Search over share of Te replaced by Se for Ge2BiSbTe5 (Cm). Goal: lattice parameter b 5.832 Å ± 0.020 Å. Each run uses PBE in CP2K. Runs are available only at 0, 20, 60, 80 and 100 %.

The first run, at 20 %, gives 6.083 Å. The value is too high, and one run does not show the direction. A second run at 0 % gives 6.212 Å. From a straight line through the two latest results, the target is expected near 59 %. At 60 %, the nearest setting available, the result is 5.984 Å. The step was in the right direction but too small. At 80 %, further along, the result is 5.903 Å. A straight line through the last two runs reaches the target at about 98 %. The nearest available setting, 100 %, gives 5.823 Å. This is within tolerance. The search ends.